**Setting the lattice parameter a of HfSe2 (CdI2 type) by share of Hf replaced by Zr**

We looked for the share of Hf replaced by Zr that brings the lattice parameter a of HfSe2 (CdI2 type) to 3.7034 Å (tolerance 0.0020 Å), calculating with LDA in SIESTA 5.4.2. Only 0, 25, 50, 75 and 100 % can be used as settings for the runs.

A first calculation at 50 % yields 3.6882 Å. That is too low, and one run does not show which way to go, so we tried 25 % next, which gives 3.6786 Å. Linearly, the target should lie near 90 %. The closest setting available is 100 %, and it gives 3.7041 Å. That meets the tolerance, and the search finishes after three runs.